The biaxial strain in the (100) plane is sought at which ZrHf3N2 (Amm2) has a volume per atom of 15.623 Å³, with a tolerance of 0.030 Å³. Calculations with SevenNet-l3i5 in SevenNet decide the question. The set of permitted settings is restricted to -1.5, -0.75, 0, +0.75 and +1.5 %.

A first calculation at 0 % returns 15.757 Å³. The current result is too high, and stretching a crystal usually gives it more volume. The search therefore moves to -0.75 %. Result: 15.630 Å³. The result lies within the tolerance, so the search ends here.